Search among crystals of four elements for a wanted band gap

Question: which of 10 crystals of four elements has a band gap of 2.6 eV, within 0.1 eV? The band gap is calculated for one candidate at a time with HSE06 in VASP 6.6.1. Geometries come from an earlier relaxation with r2SCAN. Listed below, the mean atomic mass of every candidate, known beforehand.

<table>
<tr><th>candidate</th><th>structure</th><th>mean atomic mass (u)</th></tr>
<tr><td>Cu3AgP4Se4</td><td>Pm</td><td>62</td></tr>
<tr><td>Ba2HfTiO6</td><td>Amm2</td><td>60</td></tr>
<tr><td>La2TeSO2</td><td>Aem2</td><td>78</td></tr>
<tr><td>ZnAlAsSe</td><td>R3m</td><td>62</td></tr>
<tr><td>GaIn4Sb4P</td><td>Cm</td><td>105</td></tr>
<tr><td>Mg2GeSnAs4</td><td>I-4</td><td>67</td></tr>
<tr><td>TiAlIrRu</td><td>F-43m</td><td>92</td></tr>
<tr><td>Al2AgAuO4</td><td>C2/m</td><td>53</td></tr>
<tr><td>LiAl3As2Se2</td><td>P-4m2</td><td>49</td></tr>
<tr><td>SrCaTi2O6</td><td>P4/mmm</td><td>32</td></tr>
</table>

Guide for the search: in crystals of four elements, earlier results pair a higher mean atomic mass mostly with a smaller band gap.

Starting with GaIn4Sb4P, the band gap comes out as 0.4 eV. A lower mean atomic mass should raise the result. Candidate Mg2GeSnAs4 (67 u) gives 1.4 eV. Since the value is below the target, LiAl3As2Se2 follows, with its lower mean atomic mass of 49 u. It gives 2.6 eV. That matches the target within tolerance. The search ends with this crystal.